**A screen of crystals with the cubic perovskite structure by shear modulus**

The runs below search 13 crystals with the cubic perovskite structure for one whose shear modulus is 33.3 GPa, allowing 3.0 GPa either way. Each run covers one candidate and uses MACE-MPA-0 in MACE.

Earlier calculations give the formation energy for every candidate, as shown in the following table.

| candidate | formation energy (eV/atom) |
|---|---|
| CaTiO3 | −3.23 |
| HfSnO3 | −2.59 |
| LaAlO3 | −3.46 |
| ScAlO3 | −3.00 |
| GeSiO3 | −1.82 |
| LuGaO3 | −2.48 |
| YAlO3 | −3.34 |
| SrNbO3 | −2.91 |
| BaTiS3 | −1.61 |
| PbZrO3 | −2.54 |
| KTaO3 | −2.82 |
| TaPbO3 | −2.21 |
| BaTaO3 | −3.00 |

Among crystals with the cubic perovskite structure, earlier results suggest that the shear modulus mostly falls as the formation energy rises. The search uses this to choose the next candidate.

SrNbO3 is calculated first, with a result of 75.7 GPa. Too high, so the next choice is TaPbO3, whose formation energy is higher (−2.21 eV/atom). The result is 60.9 GPa. The last result is too high, so a crystal with a higher formation energy is next: BaTiS3, whose formation energy is −1.61 eV/atom. It gives 33.4 GPa. The target is met by BaTiS3, with a result of 33.4 GPa. This took three runs.